This entry seeks, among 8 crystals that contain palladium, one with a Young's modulus of 136.1 GPa, within 3.0 GPa. The Young's modulus is calculated for one candidate at a time with PET-OMAD-S in UPET. Earlier calculations give the volume per atom of each candidate, as listed below.

```
candidate,structure,volume per atom (Å³)
PdBiSe,P2_13,22.05
ZrNb2PdSi4,Pm,15.47
Mg2PdPt,C2/m,15.91
InAu2Pd,P3m1,17.55
Cu6AuPd,Fm-3m,12.48
Al2Pd3,I4/mmm,14.11
PdSi,CsCl type,13.86
Zn2Pd3,I4/mmm,13.85
```

Within crystals that contain palladium, earlier results link a larger volume per atom to a lower Young's modulus in most cases, which guides the choice of candidates.

The search opens with PdSi, whose Young's modulus comes out as 51.2 GPa.

Since the result falls short of the target, Cu6AuPd follows, its volume per atom being smaller at 12.48 Å³. The result is 149.7 GPa.

With the result too high, Zn2Pd3 is chosen for its larger volume per atom of 13.85 Å³. It returns 139.1 GPa.

Here the crystal that was looked for is found, and no further candidates are needed.